# Selecting from crystals of space group P4/mmm by their volumes per atom

The search concerns 13 crystals of space group P4/mmm, and the goal is a volume per atom of 17.58 Å³, within 0.80 Å³. With PBE in VASP, the candidates are calculated one at a time.

For every candidate the mean atomic mass is known in advance. The values are given below.

\begin{tabular}{lr}
\hline
candidate & mean atomic mass (u) \\
\hline
CsAs2 & 94.25 \\
La3Si2F & 81.98 \\
Sb2S & 91.86 \\
NaTaSe2 & 90.47 \\
MgZrH4 & 19.93 \\
Zr2SiC & 55.64 \\
Zn & 65.38 \\
MnHg & 127.76 \\
HfN & 96.25 \\
NbCuP2 & 54.60 \\
MnRuN2 & 46.01 \\
NbWS4 & 67.50 \\
Hf2BeCN2 & 67.67 \\
\hline
\end{tabular}

In the search that follows, one guide is the trend seen earlier for crystals of space group P4/mmm: where the mean atomic mass is higher, the volume per atom is mostly larger as well.

The search starts with MnRuN2. Its volume per atom is 9.12 Å³. Being too low, the value points to a higher mean atomic mass. Accordingly, La3Si2F (81.98 u) is calculated next, giving 29.08 Å³. According to a straight line through the two most recent results, the target corresponds to a mean atomic mass of about 61.26 u. Of the crystals not yet calculated, Zn, with 65.38 u, lies nearest, and it gives 18.26 Å³. With this result inside the tolerance, the search among the crystals stops here.